# Which share of Ru replaced by Pt gives PdRuSi (P-62m) the wanted formation energy

This entry searches for the share of Ru replaced by Pt at which PdRuSi (P-62m) has a formation energy of -0.6332 eV/atom, within 0.0100 eV/atom. All runs use MACE-MPA-0 in MACE 0.3.16. Runs are available only at 0, 33.3, 66.7 and 100 %.

First run: 0 %, giving -0.4595 eV/atom. First run: extreme setting, value too high. Remaining settings lie on one side. Run at 66.7 % gives -0.6349 eV/atom.

This is within the tolerance. The search ends. For exactly -0.6332 eV/atom, interpolation between runs gives about 66.1 %.